# Searching films that contain manganese for a given ionisation energy

Here's the question. We have 14 films that contain manganese. Which one has an ionisation energy of 6.912 eV, within 0.090 eV? We calculate the ionisation energy with PBE in VASP, one candidate at a time.

We already know the band gap of each candidate from earlier calculations. Here they are.

| candidate | crystal structure | film | band gap (eV) |
|---|---|---|---|
| Ba2MnO3(001) | C2/c | 6.3 Å | 0.320 |
| MnZnSO(11-20) | P3m1 | 5.5 Å | 0.658 |
| MnCdPI(11-20) | P3m1 | 3.9 Å | 0.450 |
| MnCdSe2(11-20) | R3m | 4.3 Å | 0.695 |
| NbMnO4(100) | I-4m2 | 3.9 Å | 1.090 |
| MnMoO4(001) | P2/c | 7.5 Å | 0.457 |
| MgMnS2(010) | Cm | 3.6 Å | 0.447 |
| MnCdTe2(11-20) | R3m | 4.6 Å | 0.669 |
| VMnO4(001) | P2_1/c | 7.3 Å | 0.251 |
| Mn2HgS3(100) | Imm2 | 4.1 Å | 0.210 |
| CaMnO3(100) | Pnma | 10.7 Å | 0.381 |
| NaMnF4(001) | P2_1/c | 5.6 Å | 2.216 |
| LiMnAsO4(100) | I-4 | 10.0 Å | 1.578 |
| Na2MnCl4(010) | Pbam | 18.1 Å | 2.079 |

Earlier results for films that contain manganese show a pattern. Those with a larger band gap mostly have a higher ionisation energy. We use that to pick the next candidate.

1. The first run is MgMnS2(010), and it gives 4.452 eV.
2. That's below the target. We go for a larger band gap: LiMnAsO4(100), with 1.578 eV. Result: 6.038 eV.
3. A linear estimate from the last two results says: band gap near 2.201 eV. The nearest candidate left is NaMnF4(001), with 2.216 eV. Result: 6.949 eV.

Good. This is the crystal we wanted.